TiMnO3 (R3c): setting the mean nearest-neighbour distance by changing the biaxial strain in the (0001) plane

This search looks for the biaxial strain in the (0001) plane at which the mean nearest-neighbour distance of TiMnO3 (R3c) comes to 1.943 Å, within 0.003 Å. Each run uses rigid-ion Morse in LAMMPS. Only the values -3, -1.5, 0, +1.5 and +3 % can be sampled in the calculations.

The starting point is 0 %. It gives 1.974 Å. The value so far is too high. We know that stretching a crystal usually moves its atoms apart. The next run therefore used −1.5 %. It gave 1.959 Å. From a straight line through the last two points, the target lies at about −3.1 %. The run at −3 % gives 1.944 Å. This result lies close enough to the target of 1.943 Å. The search stops after three runs.